The question addressed was at which pressure the lattice parameter a of TiAl (P4/mmm) attains 2.735 Å, within 0.003 Å. It was answered by PBEsol calculations performed with Quantum ESPRESSO. Runs are available at 0, 3, 6 and 9 GPa only.

Initially, 0 GPa was used, and 2.796 Å was obtained. A value that is too high has been obtained up to this point. Since pressure usually shortens the lattice parameters, the setting 3 GPa is selected next, and the result is 2.774 Å. According to a straight line through the last two runs, the target lies at about 8.3 GPa. The closest setting available, 9 GPa, gave 2.736 Å. The tolerance is met, and the search is concluded with three runs in total.